This section determines, by PET-OMAD-S calculations in UPET 0.3.1, the share of C replaced by B for which the lattice parameter a of TiTa2NbC4 (P2/m) is 5.4049 Å, within 0.0020 Å. Calculations can be carried out only at the following settings: 0, 6.25, 12.5 and 25 %.

At 25 %, the first run yields 5.4439 Å. At the limit of the range the value obtained was higher than required. The search therefore moves inward to 6.25 %, for which the calculation gives 5.4063 Å. This result lies within the tolerance, and the search ended.